## Solution: choosing one of the crystals that contain lithium by its density

Problem: which of 12 crystals that contain lithium has a density of 8.10 g/cm³, within 0.20 g/cm³? I calculate the density with PBEsol in VASP, one candidate at a time. Below is the mean atomic mass of every candidate, known before the search.

| candidate | mean atomic mass (u) |
|---|---|
| NaLiIr2O6 (R3) | 51.0 |
| LiFeSe2 (I4_1/amd) | 55.2 |
| SrLi3AuSb2 (R3m) | 78.4 |
| Li2AgN (P4/mmm) | 33.9 |
| LiYS2 (R-3m) | 40.0 |
| LiBi (CsCl type) | 108.0 |
| Li4GeO4 (P-1) | 18.3 |
| Na2Li2SO (R-3m) | 18.0 |
| Li3Hg (Cu3Au type) | 55.4 |
| LiScNbAlO6 (Pm) | 26.8 |
| Li2CoCl4 (Cmmm) | 30.7 |
| Li3Ag3BrCl5 (P3m1) | 50.1 |

Among crystals that contain lithium, a higher mean atomic mass has mostly gone with a higher density in earlier results, and this guides my choice.

I start with Li3Ag3BrCl5, whose density comes out as 4.43 g/cm³. To bring the value up I need a higher mean atomic mass, so I calculate LiBi (108.0 u) and find 7.92 g/cm³. That matches the target of 8.10 g/cm³ within the tolerance, so I stop here.